We seek the strain along [111] under uniaxial stress for which the mean nearest-neighbour distance of Si3SnC4 (P-43m) equals 1.9046 Å within 0.0020 Å. The calculations are done with LDA using VASP. Runs were possible only at the settings -3.6, -2.4, -1.2 and 0 %.

A first calculation at -1.2 % returns 1.9162 Å. The result so far is too high. It is known that stretching a crystal usually moves its atoms apart. The next run therefore uses -2.4 %. It gives 1.9041 Å. The result is within the tolerance. No further runs are needed. The exact target of 1.9046 Å would lie at roughly -2.35 %, by interpolation between the runs.